Selection from crystals that contain cadmium by band gap

Here the question is which of 11 crystals that contain cadmium reaches a band gap of 0.659 eV within 0.040 eV, answered by calculating one candidate at a time with revTPSS in VASP. Prior to computing the properties, each structure was relaxed with r2SCAN. Below, the candidates are listed together with their mean atomic mass, which is known beforehand.

```
candidate,structure,mean atomic mass (u)
HgCdSe2,Cm,117.7
CdAg2SnTe4,I-42m,119.7
Cd2TeSe,P-4m2,107.8
MgCdC2S6,R-3,35.3
BaCd2Sb2,P-3m1,121.1
ZnCd5Te6,C2/m,116.1
Cd3Hg2Te3Se2,R3m,127.9
Cd2TeSe,Ima2,107.8
Sc2Cd3SnO8,Cm,48.1
ZnCd3Se4,Pc,89.8
CdBiO3,R3,73.9
```

Earlier results for crystals that contain cadmium show that those with a higher mean atomic mass mostly have a smaller band gap. This trend guided the choice of candidates.

To begin, ZnCd5Te6 is taken, giving a band gap of 0.000 eV. Below target. Next is CdBiO3, chosen for its lower mean atomic mass (73.9 u), with the result 0.995 eV. From a straight line through the two most recent results, the target corresponds to a mean atomic mass of roughly 88.2 u. The nearest remaining candidate, ZnCd3Se4 (89.8 u), gives 0.885 eV. As the value is above the target, Cd2TeSe (P-4m2) is chosen next for its higher mean atomic mass of 107.8 u, and it gives 0.652 eV. Hence this crystal is the one being looked for, and no further candidates need to be examined.